My aim was to find the biaxial strain in the (0001) plane for which the band gap of LaYO3 (P-3m1) comes to 3.847 eV with an accuracy of 0.007 eV. I did this with LDA in Quantum ESPRESSO. Only -1.6, -0.8, 0, +0.8 and +1.6 % could be used as settings in my runs.

At 0 %, where I began, the value came out as 3.803 eV. The value was below the target, but with only one run I did not know in which direction to change the setting. I therefore tried −0.8 % next and got 3.835 eV. To go further in the same direction, I ran −1.6 % next and obtained 3.869 eV. I found no setting that works. The neighbouring settings −1.6 % and −0.8 % give results on either side of 3.847 eV, yet both are outside the tolerance. Of the two, −0.8 % comes closest with 3.835 eV, and a linear estimate puts the target at about −1.08 %.

I have collected every run in the following table, keeping the order in which they were done.

| strain (%) | band gap (eV) |
|---|---|
| 0 | 3.803 |
| −0.8 | 3.835 |
| −1.6 | 3.869 |